This entry seeks, among 11 crystals that contain calcium, one with a density of 6.4 g/cm³, within 0.1 g/cm³. The density is calculated for one candidate at a time with LDA in VASP. Below, the candidates appear with their mean atomic mass, which is known in advance.

```json
[
  {"candidate": "SrCaZrHfO6", "structure": "F-43m", "mean atomic mass (u)": 49.3},
  {"candidate": "Ca2O", "structure": "R-3m", "mean atomic mass (u)": 32.1},
  {"candidate": "Ca2TaSbO6", "structure": "I4/m", "mean atomic mass (u)": 47.9},
  {"candidate": "CaCu2Si2", "structure": "I4/mmm", "mean atomic mass (u)": 44.7},
  {"candidate": "CaNbO3", "structure": "cubic perovskite", "mean atomic mass (u)": 36.2},
  {"candidate": "BaCaHf2O6", "structure": "I-42m", "mean atomic mass (u)": 63.0},
  {"candidate": "BaCaZr2O6", "structure": "Fm-3m", "mean atomic mass (u)": 45.6},
  {"candidate": "RbCaHfNbO6", "structure": "F-43m", "mean atomic mass (u)": 49.3},
  {"candidate": "Ca4SiBr4", "structure": "P-43m", "mean atomic mass (u)": 56.4},
  {"candidate": "BaCaScTaO6", "structure": "F-43m", "mean atomic mass (u)": 49.9},
  {"candidate": "CaMg2N2", "structure": "P-3m1", "mean atomic mass (u)": 23.3}
]
```

Earlier results for crystals that contain calcium show that those with a higher mean atomic mass mostly have a higher density. This guides the choice among the candidates.

The search opens with BaCaHf2O6, whose density comes out as 7.9 g/cm³.

Since the result exceeds the target, BaCaScTaO6 follows, its mean atomic mass being lower at 49.9 u. The result is 6.4 g/cm³.

Here the crystal that was looked for is found, and no further candidates are needed.